## Looking for the right elastic constant C12 among crystals that contain iodine

Using PET-MAD-S 1.6 in UPET 0.3.1, we look for a crystal with an elastic constant C12 of 32.43 GPa, within 1.00 GPa, among 10 crystals that contain iodine. The candidates are calculated one by one. The following table shows the formation energy for all candidates, known from earlier calculations.

| candidate | structure | formation energy (eV/atom) |
|---|---|---|
| Sn2SbI | P4/mmm | 0.006 |
| LiAlPI | P6_3mc | -0.235 |
| Rb2SnPbI6 | P4/mmm | -1.185 |
| KTlI2 | P-3m1 | -1.349 |
| KGeI3 | cubic perovskite | -0.956 |
| Cs2AuSbI6 | P4/mmm | -1.013 |
| K2IBr | P4/mmm | -1.908 |
| Cs3RbLi2In2I12 | R3m | -1.406 |
| Na2IN | P-6m2 | -0.734 |
| Rb2CdI2Cl2 | I4/mmm | -1.705 |

To choose the next candidate, we use a trend seen in earlier results for crystals that contain iodine: those with a higher formation energy mostly have a higher elastic constant C12. First we calculate KTlI2 and obtain 10.54 GPa. We need a higher result, which points to a higher formation energy. LiAlPI, with -0.235 eV/atom, gives 37.73 GPa. Too high. Next is Na2IN, whose formation energy is lower, at -0.734 eV/atom. Its result is 32.28 GPa. That meets the target of 32.43 GPa within the tolerance, so this is the crystal we wanted.